For SiGeO4 (Cmmm), the volume per atom is to be brought to 8.957 Å³ within 0.007 Å³ by choosing the strain along [100] under uniaxial stress. Runs use rigid-ion Morse in LAMMPS 22 Jul 2025. The choice is restricted to 0, +1, +2 and +3 %.

First run at +1 %: the result is 8.911 Å³.

The value so far is too low. Since stretching a crystal usually gives it more volume, the next setting is +2 %, on the side this points to. It gives 8.957 Å³.

The result is within the tolerance. The search is complete after two runs.